## Matching a wanted band gap within a set of crystals that contain oxygen

Using GPAW 26.7.0 with WC, we calculate the band gap of 11 crystals that contain oxygen one at a time, until one reaches 1.92 eV within 0.10 eV. Before these calculations, the structures were relaxed with a different method, rev-vdW-DF2. The following table shows the mean atomic mass for all candidates, taken as known.

\begin{tabular}{lr}
\hline
candidate & mean atomic mass (u) \\
\hline
ZnPbO2 (P4/nmm) & 76.14 \\
MoSiAs2O8 (Pm) & 33.49 \\
MgGeO2 (P4/nmm) & 32.23 \\
CuPbO2 (P4/nmm) & 75.69 \\
CdPbO2 (P4/nmm) & 87.90 \\
RuBiO3 (P4mm) & 71.61 \\
As3H5O10 (P-1) & 21.66 \\
SiAs2TeO8 (Pm) & 36.13 \\
BiFeO3 (P4mm) & 62.56 \\
GeSnO2 (P4/nmm) & 55.83 \\
CdMoTeO6 (P-42\_1m) & 47.99 \\
\hline
\end{tabular}

To choose among the candidates, we use a trend seen in earlier results for crystals that contain oxygen: those with a higher mean atomic mass mostly show a smaller band gap.

We begin with CdMoTeO6, which gives 2.76 eV. The result is above the target. We therefore choose a candidate with a higher mean atomic mass, namely BiFeO3 at 62.56 u, and obtain 0.00 eV. The last two results give a linear estimate. The target should lie at a mean atomic mass of about 52.42 u. Among those left, GeSnO2 is closest at 55.83 u. It yields 0.80 eV. At this point the search has found no crystal that fits. The wanted mean atomic mass should lie between 47.99 u and 55.83 u, as the results and the guiding rule indicate, and no candidate left to try lies in that range. Across three runs, the closest value was 2.76 eV, for CdMoTeO6.